Screening crystals of three elements by minimum direct gap

I look among 15 crystals of three elements for one with a minimum direct gap of 1.8 eV within 0.2 eV, calculating each candidate in turn with LAK in VASP 6.6.1.

The formation energy of each candidate is known from earlier calculations and is listed below.

| candidate | structure | formation energy (eV/atom) |
|---|---|---|
| ScAlN2 | P4/mmm | -1.52 |
| AlIn3N4 | P3m1 | -0.44 |
| RbMgF3 | cubic perovskite | -3.66 |
| Li5TaSe5 | C2/m | -1.10 |
| HfNiSi | half-Heusler | -0.73 |
| SrHF | half-Heusler | -2.50 |
| Ga5As4P | I-4m2 | -0.50 |
| LiSrH3 | cubic perovskite | -0.61 |
| MgAgF3 | cubic perovskite | -2.97 |
| Na2IBr | P4/mmm | -1.74 |
| K2MgH4 | I4/mmm | -0.38 |
| ScBiO3 | R3c | -2.63 |
| BaZrO3 | cubic perovskite | -3.67 |
| BiPSe4 | Cmcm | -0.11 |
| SiCO4 | F-43m | -1.80 |

My choice was guided by earlier results for crystals of three elements. In these, a higher formation energy mostly comes with a smaller minimum direct gap.

Ga5As4P comes first, and its minimum direct gap is 1.3 eV.

Since the value is below the target, I choose HfNiSi, whose formation energy is lower at -0.73 eV/atom. Its result is 1.7 eV.

This is the crystal I was looking for.